Screening crystals that contain barium by effective hole mass

The task is to find which of 10 crystals that contain barium comes to an effective hole mass of 0.612 mₑ, allowing 0.050 mₑ. The candidates are calculated with PBE in VASP 6.6.1, one at a time. Before these calculations, the crystal structures were relaxed with PBEsol, which is another method.

The following table shows the band gap of the candidates, which is known from earlier calculations.

| candidate | band gap (eV) |
|---|---|
| BaF2 (Pnma) | 7.148 |
| BaCaMg4Sb4 (P2/m) | 0.721 |
| BaSr4Ta2Nb2O15 (P3m1) | 3.204 |
| BaZrAl2O6 (R32) | 3.113 |
| BaZr2PbO6 (Pmm2) | 3.402 |
| Ba2Ca3As2O2 (I4/mmm) | 1.150 |
| BaTiSO2 (P4/mmm) | 0.554 |
| BaZrGa2O6 (P4/mmm) | 1.602 |
| Ba3Hf2TiO9 (P-3m1) | 2.628 |
| BaTaSbO6 (P312) | 2.774 |

Previous results for crystals that contain barium indicate that the effective hole mass is mostly larger where the band gap is larger. This relation guided the search. For the first candidate, BaF2, the calculated effective hole mass is 2.272 mₑ. The value is too high. The next choice is therefore BaZrGa2O6, which has a smaller band gap of 1.602 eV, and its result is 1.103 mₑ. Since the result is above the target, a crystal with a smaller band gap is chosen next. This is BaTiSO2, whose band gap is 0.554 eV, and it gives 0.584 mₑ. This result is close enough to the target of 0.612 mₑ, so the search ends with this crystal after three runs.